Tuning the mean nearest-neighbour distance of Cd2SeS (P-4m2) by biaxial strain in the (001) plane

We want the biaxial strain in the (001) plane at which Cd2SeS (P-4m2) has a mean nearest-neighbour distance of 2.5932 Å, to within 0.0010 Å. The runs below use PBE in GPAW. Keep in mind that the calculations are available at -3.6, -2.4, -1.2 and 0 % and at no other settings.

A first calculation at 0 % returns 2.5991 Å. At this point the result is too high. It is known that stretching a crystal usually moves its atoms apart. Following that, the next run uses -2.4 %, and the value there is 2.5861 Å.

A linear estimate from the last two runs puts the target near -1.1 %. We run at -1.2 %, the closest available setting, and get 2.5926 Å. That result is close enough to the target, and the search ends.